Calculations with PBE, performed in CP2K 2026.2, were used to establish at which pressure the density of Si3Sn2C (P3m1) came to 4.47 g/cm³ within a tolerance of 0.05 g/cm³. The calculations were restricted to 0, 2, 4 and 8 GPa, and no other settings were available.

At 0 GPa, the initial calculation yielded 4.19 g/cm³.
The current value was too low, and because pressure raises the density, the search turned to the side this implied. At 4 GPa the result was 4.46 g/cm³.
This value satisfied the tolerance set for the target, and the search finished after two runs in total.